The task is to find which of 9 crystals that contain copper has a maximum instantaneous d-shell moment of 1.78 μB, within 0.03 μB. The maximum instantaneous d-shell moment is calculated for one candidate at a time, with PBEsol+DMFT in w2dynamics 1.1.5 on the bands of Quantum ESPRESSO 7.5. The crystal structures were relaxed beforehand with r2SCAN. The calculations assume a paramagnet at 600 K. The table below shows the maximum lasting d-shell moment for each candidate. These values come from earlier calculations.

| candidate | structure | max. lasting moment of a d shell (μB) |
|---|---|---|
| TiCu | P4/nmm | 0.12 |
| Ni3Cu3Sn2 | Pm | 0.07 |
| CoCu3 | Cu3Au type | 1.49 |
| Ti3Cu4 | I4/mmm | 0.39 |
| CuBC4N4 | P-43m | 0.00 |
| Al2Ni2Cu3Ag3 | Pm | 0.40 |
| Al4CuRu | C2/m | 0.04 |
| CoCu | CsCl type | 1.23 |
| Hf2ZnCuO6 | R3 | 0.93 |

Earlier results cover crystals that contain copper. In them, a larger maximum instantaneous d-shell moment usually accompanies a larger maximum lasting d-shell moment. That trend guides which candidate comes next. First candidate: CuBC4N4. The calculation gives 0.35 μB. The result is below the target. So a crystal with a larger maximum lasting d-shell moment comes next: CoCu3, at 1.49 μB. It yields 1.77 μB. The match is found. The search ends here, after two runs.